The band gap across crystals of space group P-4m2 and the search for a target value

The question: which of 9 crystals of space group P-4m2 has a band gap of 1.967 eV, within 0.040 eV? The band gap is calculated with B3PW91 in PySCF, one candidate at a time. These calculations use structures that were relaxed with r2SCAN.

The table gives the known mean atomic mass of each candidate:

\begin{tabular}{lr}
\hline
candidate & mean atomic mass (u) \\
\hline
Cd2TeS & 96.12 \\
SiGeSn2 & 84.53 \\
B2PN & 16.65 \\
AlGaIn2P4 & 56.28 \\
B2SbP & 43.59 \\
AlGaIn2Sb4 & 101.67 \\
AlGaIn2As4 & 78.25 \\
AlGaIn2N4 & 47.80 \\
Si2GeSn & 61.88 \\
\hline
\end{tabular}

Earlier results on crystals of space group P-4m2 help here. Where the mean atomic mass is higher, the band gap is mostly smaller. The next candidate is chosen on this basis. We start with SiGeSn2. The result is 1.003 eV. We are below the target. We pick a crystal with a lower mean atomic mass. That is B2SbP, with 43.59 u, and it gives 1.739 eV. Too low. The next choice is B2PN, whose mean atomic mass is lower, at 16.65 u. Its result is 1.942 eV. This is the crystal we wanted. No further candidates are needed.